The goal is a crystal with a density of 5.9 g/cm³, within 0.5 g/cm³. The candidates are 11 crystals of space group R-3m. We compute them one after another with PBEsol in VASP. The following table gives the known mean atomic mass for all candidates.

| candidate | mean atomic mass (u) |
|---|---|
| ZnCuO2 | 40.2 |
| Fe3Pb2 | 116.4 |
| ZrTiC2 | 40.8 |
| Ca2SbI | 82.2 |
| FeW3 | 151.8 |
| Al2Mo5 | 76.2 |
| Li3PdRu3O8 | 37.2 |
| RuW | 142.5 |
| Hf2CN | 95.7 |
| Ru3W | 121.8 |
| Li4CdP2 | 28.9 |

The choice of candidates follows a trend in earlier results for crystals of space group R-3m. There, a higher mean atomic mass mostly comes with a higher density.

The first candidate is FeW3. Its density comes out as 17.1 g/cm³.

The value lies above the target, so we move to a lower mean atomic mass. ZrTiC2 has 40.8 u and gives 6.0 g/cm³.

It matches 5.9 g/cm³ within the tolerance. The search ends after two runs.